**Which of the crystals that contain sodium has the wanted maximum zone-centre phonon frequency without LO shift**

The task is to find, among 11 crystals that contain sodium, one with a maximum zone-centre phonon frequency without LO shift of 313.99 cm⁻¹, give or take 30.00 cm⁻¹. Each candidate is calculated in turn with PBE in VASP.

Previous work has computed the mean nearest-neighbour distance for each candidate. The table collects these values.

| candidate | structure | mean nearest-neighbour distance (Å) |
|---|---|---|
| Na3YZnSe4 | P-43m | 2.7191 |
| NaNbO3 | R3m | 2.0238 |
| Na2CuSbI6 | P4/m | 3.0205 |
| NaCuBr2 | P4/mmm | 2.8369 |
| NaI | rock salt | 3.2653 |
| KNaNbSbO6 | Pmmm | 2.1567 |
| Cs2NaLaF6 | Fm-3m | 2.5338 |
| NaLiTa2O6 | R3 | 2.0011 |
| NaAgS | I4/mmm | 2.4993 |
| NaPb | P4/mmm | 3.4352 |
| NaHg2 | P6/mmm | 3.1087 |

Past calculations on crystals that contain sodium point to a trend. A larger mean nearest-neighbour distance mostly comes with a lower maximum zone-centre phonon frequency without LO shift. This guides the choice of candidates.

Starting with NaI, we get 102.17 cm⁻¹.

The result falls short. We turn to a crystal with a smaller mean nearest-neighbour distance: NaCuBr2, at 2.8369 Å. Its result is 205.25 cm⁻¹.

A straight line through the last two results puts the target at a mean nearest-neighbour distance of about 2.3850 Å. Of the candidates left, NaAgS comes nearest, at 2.4993 Å. It gives 317.46 cm⁻¹.

That result is close enough to the target of 313.99 cm⁻¹. The search ends with this crystal.